The question is which strain along [110] under uniaxial stress brings the density of Ir (fcc) to 22.38 g/cm³ within 0.01 g/cm³. It is answered by runs with r2SCAN in the unnamed plane-wave code. Results can be obtained at -0.8, 0, +0.8 and +1.6 % only.

The first run, at 0 %, gives 22.48 g/cm³. So far the value is too high. It is known that stretching a crystal usually lowers its density. This points to +0.8 % as the next setting. The result is 22.38 g/cm³. This matches the target of 22.38 g/cm³ within the tolerance. The search stops here.